The task is to tune the biaxial strain in the (001) plane for Hf3PbO8 (Immm) until its density is 9.804 g/cm³, give or take 0.020 g/cm³. Each run is a PBEsol calculation in the unnamed code. Only -3, -2, -1 and 0 % can be used as settings.

The first run is at −2 %. It gives 9.656 g/cm³.

We try −3 % next, because the value is too low and stretching a crystal usually lowers its density. The run gives 9.816 g/cm³.

Close enough. The search stops after two runs.

Interpolated between runs: 9.804 g/cm³ at about −2.92 %.